The goal is a volume per atom of 13.54 Å³ for CoNi7SiGe7 (Cm), give or take 0.01 Å³. The question is what biaxial strain in the (100) plane gets there. We use PET-OMat-S calculations in UPET 0.3.1 to find out. Runs were possible at a fixed set of settings only. These were 0, +0.75, +1.5 and +2.25 %.

We start at 0 %. The result is 13.39 Å³. It is known that stretching a crystal usually gives it more volume. With the value too low, the search turns to +0.75 %. The result there is 13.47 Å³. Fitting a straight line to the last two runs gives about +1.41 %. So the next run is at +1.5 %. It gives 13.54 Å³. That meets the target of 13.54 Å³, so the search is over.